The question was at which strain along [110] under uniaxial stress the volume per atom of Ti (fcc) would come to 17.37 Å³, with a tolerance of 0.01 Å³. Calculations with PBE in VASP 6.6.1 were used to answer it. The available settings were -0.8, 0, +0.8 and +1.6 %, and no runs were made at other values.

The first run, at 0 %, gave 17.28 Å³.

Because stretching a crystal usually gives it more volume, a value that was too low pointed towards +0.8 %. The run at +0.8 % gave 17.32 Å³.

A linear estimate from the last two runs put the target at about +1.80 %, so we ran at +1.6 %, the closest setting available. It gave 17.37 Å³.

That met the target: at +1.6 %, the result was 17.37 Å³, after three runs in total.